Among 14 single layers, we seek one with an electron affinity of 6.567 eV within 0.100 eV. The calculations use LDA as implemented in GPAW, one candidate at a time. Before computing these properties, we relaxed each structure with r2SCAN+D3(BJ).

The following table lists the band gap of every candidate from earlier calculations.

| candidate | band gap (eV) |
|---|---|
| ZrHfSe4 | 0.4 |
| CdCl2 | 3.9 |
| Zr2Se3S | 0.4 |
| ZrSeS | 0.7 |
| WS3 | 1.2 |
| BiSbTe2Se | 0.7 |
| Hg4TeSO8 | 2.2 |
| ZnPS3 | 2.1 |
| HfSnS4 | 0.2 |
| AlClO | 5.8 |
| AlHO2 | 4.9 |
| Zr2HfSe6 | 0.5 |
| Cd3Br4Cl2 | 3.4 |
| Pt2SnSe4S2 | 1.6 |

Previous results on single layers indicate that the electron affinity is mostly smaller where the band gap is larger. The search relies on this trend.

The first candidate is AlClO. Its electron affinity comes out as 2.153 eV. The result is too low. We therefore pick a crystal with a smaller band gap: HfSnS4, at 0.2 eV. It gives 6.514 eV. With this result inside the tolerance, the search identifies this crystal and stops.